This entry determines, by PBEsol calculations in Quantum ESPRESSO 7.5, the strain along [001] under uniaxial stress at which Zr3N2O3 (Cmcm) attains a volume per atom of 14.038 Å³ within 0.007 Å³. I can only run calculations at the following settings: -1, -0.5, 0, +0.5 and +1 %.

A first calculation at −0.5 % yields 14.073 Å³. The value so far is too high. Since stretching a crystal usually gives it more volume, I move to −1 %, which gives 14.036 Å³. This is within the tolerance, so I stop here.